The aim is to find, among 12 crystals of space group P6_3/mmc that contain carbon, one with a minimum optical phonon frequency of 73.62 cm⁻¹ to within 3.00 cm⁻¹. I compute the minimum optical phonon frequency for one candidate at a time using PET-OMat-S in UPET 0.3.1.

The table gives the bulk modulus of every candidate, as obtained in earlier calculations.

```
candidate  bulk modulus (GPa)
NbW2C3                  257.3
Zr2NbC                  137.2
Nb2PbC                  130.9
Zr2VC                   118.7
V3AlC2                  186.5
Fe3GeC2                 176.1
Zr2AgC                  109.8
CrMoC2                  348.6
Nb2RuC                  231.7
ScTaC2                  218.6
TaAl2C2                 158.6
AlMo3C2                 210.1
```

Since earlier results for crystals of space group P6_3/mmc that contain carbon mostly pair a higher bulk modulus with a higher minimum optical phonon frequency, I use the bulk modulus to pick which candidate to try. For the first candidate, Zr2VC, the calculation gives 42.32 cm⁻¹. With the result below the target, I move to Fe3GeC2, whose bulk modulus of 176.1 GPa is higher. The calculation gives 21.68 cm⁻¹. Fe3GeC2 does not follow the rule of thumb, indicating that factors other than the bulk modulus also count. With the result below the target, I move to NbW2C3, whose bulk modulus of 257.3 GPa is higher. The calculation gives 75.03 cm⁻¹. The value agrees with 73.62 cm⁻¹ within the tolerance, so this crystal is the answer to the search.